Our task is to find the biaxial strain in the (0001) plane that brings the mean nearest-neighbour distance of AlBN2 (R3m) to 1.6586 Å, within 0.0010 Å. Each trial is a calculation with MS2, run in VASP. The choice is restricted. Runs are possible at -1.5, 0, +1.5 and +3 %, and not at values in between.

A first calculation at 0 % gives 1.6517 Å. Here the result is too low. Since stretching a crystal usually moves its atoms apart, we can tell where to look rather than guess. The next run uses +1.5 %, and it yields 1.6593 Å. That value is near enough to the target, so we stop after two runs. The runs can also be interpolated. This gives about +1.36 % as the setting for exactly 1.6586 Å.